Question: which of 9 crystals with the zinc-blende structure has an estimated Vickers hardness of 8.65 GPa, within 0.20 GPa? The estimated Vickers hardness is calculated with MACE-MPA-0+D3(BJ) in MACE 0.3.16, one candidate at a time.

From earlier calculations, the bulk modulus is known for every candidate. It is listed below.

```
candidate,bulk modulus (GPa)
AlP,101.78
GaP,82.90
BSb,140.08
AlN,210.57
AlAs,91.24
GaSb,54.28
AlSb,61.75
InSb,44.87
GaAs,73.85
```

In crystals with the zinc-blende structure, the estimated Vickers hardness is mostly higher where the bulk modulus is higher. Earlier results show this, and we use it to choose.

AlSb is calculated first. It gives 3.84 GPa. The result is below the target. So the next pick is BSb, with a higher bulk modulus of 140.08 GPa. It gives 8.55 GPa. That is close enough to 8.65 GPa. This crystal is the answer.